**A search among crystals that contain oxygen for a prescribed band gap**

Sequential PBE calculations in SIESTA are used to identify, among 11 crystals that contain oxygen, a crystal with a band gap of 2.49 eV within 0.10 eV.

Previously calculated formation energies for all candidates are as follows.

\begin{tabular}{lr}
\hline
candidate & formation energy (eV/atom) \\
\hline
Ag2PdPbO4 (I-4m2) & -0.37 \\
ZrHf2SnO8 (Pmm2) & -2.98 \\
NaLaHf2O6 (Amm2) & -3.27 \\
Li2TaVO6 (R3) & -2.56 \\
Ir3WO8 (P2/m) & -1.09 \\
Ba2NbAlO6 (Fm-3m) & -3.03 \\
Mg3ZnO4 (Imma) & -2.41 \\
ScTaO4 (Pnc2) & -3.25 \\
Y2BiSbO7 (Imma) & -2.30 \\
LaLuY2O6 (Cm) & -3.61 \\
Fe3NiO4 (Pm-3m) & -0.91 \\
\hline
\end{tabular}

Previous results for crystals that contain oxygen establish a tendency for the band gap to be smaller where the formation energy is higher. The search makes use of this. For Ba2NbAlO6, the first candidate, the calculated band gap is 2.90 eV. Since the result is too high, the next candidate has a higher formation energy. Li2TaVO6, with −2.56 eV/atom, gives 2.44 eV. This is the crystal that was sought, and the search ends.